We want to find the biaxial strain in the (100) plane at which V2Mn2O7 (C2/m) has a mean nearest-neighbour distance of 1.802 Å, give or take 0.001 Å. The runs use r2SCAN in VASP. Only the settings 0, +1, +2 and +3 % can be computed, and the search is restricted to these values.

We start at 0 % and obtain 1.795 Å. The result so far is too low, and stretching a crystal usually moves its atoms apart. On that basis the search continues with +2 %, which returns 1.804 Å.

With the target between the values at 0 % and +2 %, we choose +1 % next and obtain 1.799 Å. This search finds no suitable setting. The results for +1 % and +2 % lie on opposite sides of 1.802 Å, and neither is within the tolerance. The nearer is +2 %, at 1.804 Å. If the result changes linearly between them, the target corresponds to about +1.6 %.

Below, the same runs are set out in a single table, in the order in which they were carried out.

```
strain (%)  mean nearest-neighbour distance (Å)
0                                         1.795
2                                         1.804
1                                         1.799
```